Goal: among 12 crystals that contain tin, find one whose band gap is 5.5 eV, allowing 0.1 eV either way. We run HSE06@PBE in GPAW 26.7.0 for one candidate at a time. The crystal structures had been relaxed with r2SCAN before these calculations.

For each candidate the mean atomic mass is already available:

| candidate | structure | mean atomic mass (u) |
|---|---|---|
| ZrSnPb2O6 | Pm | 72.0 |
| Mg2SiSnN4 | C2 | 31.4 |
| HfSnS3O | Cm | 68.2 |
| Na2SrSnS4 | I-42m | 47.6 |
| La3AgSnS7 | P6_3 | 72.3 |
| Zn2SnO4 | Pbam | 44.8 |
| Si3SnO8 | Cmmm | 27.6 |
| Li2WSnO6 | R3 | 41.2 |
| SnBrCl | Cmmm | 78.0 |
| SrSn6N8 | Imm2 | 60.8 |
| SiGe2SnO8 | P-1 | 35.0 |
| GeSnO4 | P321 | 42.6 |

To choose among the candidates, we lean on earlier results for crystals that contain tin. In those, a higher mean atomic mass mostly came with a smaller band gap. The first candidate is ZrSnPb2O6, and its band gap comes out as 3.7 eV. Since that falls short, we go for a lower mean atomic mass. GeSnO4, with a mean atomic mass of 42.6 u, gives 4.0 eV. That is too low. The next candidate, Si3SnO8, has a lower mean atomic mass (27.6 u) and gives 5.5 eV. So this crystal matches within the tolerance, and the search stops here.